A crystal with a maximum zone-centre phonon frequency without LO shift of 820.86 cm⁻¹, to within 20.00 cm⁻¹, is to be found among 10 crystals that contain calcium. Each candidate is calculated in turn with PBEsol in the unnamed plane-wave code. The volume per atom of each candidate, known from earlier calculations, is listed in the following table.

<table>
<tr><th>candidate</th><th>structure</th><th>volume per atom (Å³)</th></tr>
<tr><td>CaSeO4</td><td>Cmcm</td><td>13.88</td></tr>
<tr><td>CaSc2ZrO6</td><td>P4/mmm</td><td>12.22</td></tr>
<tr><td>Ca6SeS5</td><td>P-62m</td><td>23.16</td></tr>
<tr><td>CaCuP</td><td>P6_3/mmc</td><td>17.84</td></tr>
<tr><td>CaCu2P2</td><td>I4/mmm</td><td>15.14</td></tr>
<tr><td>Ca3ZrHf2O9</td><td>P4/mmm</td><td>13.60</td></tr>
<tr><td>CaPdBN</td><td>P4/nmm</td><td>13.19</td></tr>
<tr><td>BaCaTi2O6</td><td>Amm2</td><td>12.06</td></tr>
<tr><td>SrCaRu2O6</td><td>I-42m</td><td>11.55</td></tr>
<tr><td>Ca3PbF8</td><td>Pm-3m</td><td>14.25</td></tr>
</table>

Earlier results for crystals that contain calcium show that those with a larger volume per atom mostly have a lower maximum zone-centre phonon frequency without LO shift. This was used to guide the choice of candidates.

1. First, CaPdBN is calculated, giving a maximum zone-centre phonon frequency without LO shift of 1347.45 cm⁻¹.
2. The last value lies above the target. Moving to a larger volume per atom, CaCuP (17.84 Å³) is calculated, and 310.69 cm⁻¹ is obtained.
3. A straight line through the last two results puts the target at a volume per atom of about 15.55 Å³. Of the remaining candidates, CaCu2P2 comes closest (15.14 Å³), and it gives 377.19 cm⁻¹.
4. The last value lies below the target. Moving to a smaller volume per atom, Ca3ZrHf2O9 (13.60 Å³) is calculated, and 828.64 cm⁻¹ is obtained.

The target 820.86 cm⁻¹ is thereby met, so this crystal was taken as the one looked for.